# Worked example: choosing among tin vacancies by defect formation energy

In this exercise we search among 11 tin vacancies for one whose defect formation energy is 10.268 eV within 0.300 eV. Each candidate is calculated in turn with SevenNet-0 in SevenNet.

From earlier calculations we have the outward shift of the neighbours for each candidate. These values are shown below.

| candidate | crystal structure | defect | mean outward shift of neighbours (Å) |
|---|---|---|---|
| Ge3Sn | P6_3mc | Sn vacancy, cell of 31 atoms | -0.4 |
| Ge7Sn | P-43m | Sn vacancy, cell of 31 atoms | -0.4 |
| TiSn3SeS7 | – | Sn vacancy (next to 5 S and 1 Se), sheet, cell of 35 atoms | 0.0 |
| Si3Sn2C5 | Cm | Sn vacancy (site 1 of 2), cell of 29 atoms | 0.0 |
| Ag12Sn3Sb | Pmm2 | Sn vacancy (site 1 of 3), cell of 31 atoms | -0.1 |
| HfSiSn2O8 | Immm | Sn vacancy, cell of 23 atoms | 0.1 |
| Si5Sn | P2/m | Sn vacancy, cell of 23 atoms | -0.4 |
| SiGeSnN4 | Pm | Sn vacancy (site 1 of 2), cell of 27 atoms | -0.2 |
| Sn3N4 | Fd-3m | Sn vacancy (6-fold site), cell of 27 atoms | 0.1 |
| Ge2Sn | P3m1 | Sn vacancy (site 2 of 2), cell of 23 atoms | -0.8 |
| InAg6Sn | Pmm2 | Sn vacancy, cell of 31 atoms | -0.1 |

Earlier results for tin vacancies show that those with a larger outward shift of the neighbours mostly have a higher defect formation energy, and we use this to guide the choice among the candidates.

For the Sn vacancy in Si5Sn, our first candidate, the result is 1.441 eV. This is too low, so we turn to a crystal with a larger outward shift of the neighbours: the Sn vacancy in HfSiSn2O8, whose outward shift of the neighbours is 0.1 Å. It gives 10.125 eV. We have therefore found the crystal we were looking for, after two runs in total.